The task is to find the pressure at which LaScO3 (R-3c) has a lattice parameter a of 5.720 Å, within 0.003 Å. Calculations with PBEsol in SIESTA 5.4.2 provide the answer. Only the settings 0, 2, 4 and 6 GPa are available for runs.

Run one uses 0 GPa and returns 5.738 Å. The current value is too high. From physics we know that pressure usually shortens the lattice parameters, so 2 GPa is the sensible next choice. It yields 5.720 Å. That meets the target within the tolerance. The search ends here, after two runs.